Screening crystals that contain cobalt by volume per atom

Which of 9 crystals that contain cobalt gives a volume per atom of 17.8 Å³? We accept results within 0.3 Å³. Calculations use r2SCAN in VASP 6.6.1, one candidate at a time. Known values of mean atomic mass for the candidates:

\begin{tabular}{lrr}
\hline
candidate & structure & mean atomic mass (u) \\
\hline
CrCo2Se4 & C2/m & 69.39 \\
CoAs2 & P2\_1/c & 69.59 \\
Ti2TaCo3 & Cm & 75.58 \\
CaCo2O4 & Cmcm & 31.71 \\
Mn3GaCo4 & I4/mmm & 58.78 \\
CoNiAsP & Pmm2 & 55.88 \\
Ti2CoIrSb2 & P-4m2 & 98.40 \\
CoPdSbAs & Pmm2 & 90.51 \\
ZrCoSb & half-Heusler & 90.64 \\
\hline
\end{tabular}

Earlier results for crystals that contain cobalt show a trend. Those with a higher mean atomic mass mostly have a larger volume per atom. We use this to guide the choice. The first candidate is CaCo2O4. Its volume per atom comes out as 9.5 Å³. The value falls short. CoPdSbAs has a higher mean atomic mass, namely 90.51 u. We calculate it and get 17.0 Å³. The last two results suggest, by a straight line, a mean atomic mass of about 96.78 u. Among those left, Ti2CoIrSb2 is nearest with 98.40 u. It yields 18.1 Å³. This crystal meets the target of 17.8 Å³ within the tolerance. We stop here, after three runs.